### The maximum gap near the Fermi level of GaP (zinc blende) as a function of share of P replaced by Bi: locating a target value

Aim of this experiment: find the share of P replaced by Bi that brings the maximum gap near the Fermi level of GaP (zinc blende) to 1.615 eV (tolerance 0.200 eV). Method: HISS+SOC, as implemented in the unnamed plane-wave code. In this protocol, the allowed settings are fixed to 0, 3.7, 6.25 and 12.5 %. Intermediate settings cannot be run.

The starting point is 0 %, with a result of 2.534 eV. Because the opening run was made at an extreme setting and already gave a value that is too high, the search can only move in one direction. We continue with 3.7 %, which yields 2.167 eV. The last two runs, joined by a straight line, point to roughly 9.3 %. At 6.25 %, the nearest setting available, the result is 1.891 eV. Right direction, not far enough. A run at 12.5 % gives 1.104 eV. The target of 1.615 eV is enclosed by the results for 6.25 % and 12.5 %, two neighbouring settings, but the tolerance is met by neither. The nearer result belongs to 6.25 % and is 1.891 eV. If one joins the two results by a straight line, it crosses the target at about 8.4 %.